The question was which strain along [001] under uniaxial stress brings the minimum direct gap of GaCuW2O8 (P2) to 0.73 eV, give or take 0.01 eV. I answered it with PBE runs in SIESTA. Before these runs, the structures were relaxed with a different method, r2SCAN. We can only run it at -3.6, -2.4, -1.2 and 0 %.

I began with a run at 0 %. It came out at 0.65 eV.

Since the first setting sits at the edge of the range and fell short, only one direction is open. I ran −2.4 % next. The result is 0.73 eV. This lies within the tolerance of the target. The search took two runs.